**Which biaxial strain in the (001) plane yields the wanted mean nearest-neighbour distance for AlGaO3 (Cm)**

At what biaxial strain in the (001) plane does AlGaO3 (Cm) have a mean nearest-neighbour distance of 1.8203 Å, within 0.0005 Å? SevenNet-0+D3(BJ) runs in SevenNet are used to find out. At -3, -2, -1 and 0 % a run is possible, and at no other setting.

Starting at 0 % yields 1.8315 Å. The value so far is too high. Since stretching a crystal usually moves its atoms apart, the next setting is -1 %. It gives 1.8277 Å. By a linear estimate, the target lies near -2.9 %. The next run uses the nearest setting, -3 %, and returns 1.8205 Å. That is within the tolerance of the target, so the search ends.